Among 11 crystals that contain boron, one with a density of 2.209 g/cm³ within 0.200 g/cm³ is sought. PW91 calculations in SIESTA 5.4.2 treat one candidate at a time. The mean atomic mass is already known for each candidate:

| candidate | structure | mean atomic mass (u) |
|---|---|---|
| Ni3B | R-3c | 46.7 |
| B2PN | R3m | 16.7 |
| LiBO2 | P2_1/c | 12.4 |
| AlBPN | P3m1 | 20.7 |
| Sc9In2SnB3 | P-3m1 | 52.4 |
| In2B3Sb4P | R3m | 78.0 |
| AlBN2 | P3m1 | 16.5 |
| YAg2B2C | I4/mmm | 56.4 |
| InBSb2 | R3m | 92.3 |
| InBN2 | P3m1 | 38.4 |
| BPO4 | I-4 | 17.6 |

Among crystals that contain boron, a higher mean atomic mass has mostly gone with a higher density in earlier results. The choice of the next candidate relies on this, within crystals that contain boron only.

A first calculation for Ni3B yields 7.677 g/cm³.

The result exceeds the target. Next is LiBO2, whose mean atomic mass is lower at 12.4 u, and it gives 2.126 g/cm³.

With this result the crystal meets the target of 2.209 g/cm³, after two runs in all.